For Bi (R-3m), the pressure is sought that gives a density of 10.70 g/cm³ to within 0.06 g/cm³. Each setting is evaluated with SevenNet-l3i5 in SevenNet 0.13.0. Because the runs were restricted to 0, 1.5, 3, 4.5 and 6 GPa, intermediate settings are not considered here.

For the first run, at 0 GPa, the value obtained is 9.40 g/cm³. It is known that pressure raises the density. With the current value too low, the search therefore continues at 3 GPa, where the result is 10.08 g/cm³. According to a linear estimate from the last two runs, the target lies at about 5.7 GPa. A run at the nearest available setting, 6 GPa, gives 10.69 g/cm³. In total three runs were needed, as this result falls within the tolerance.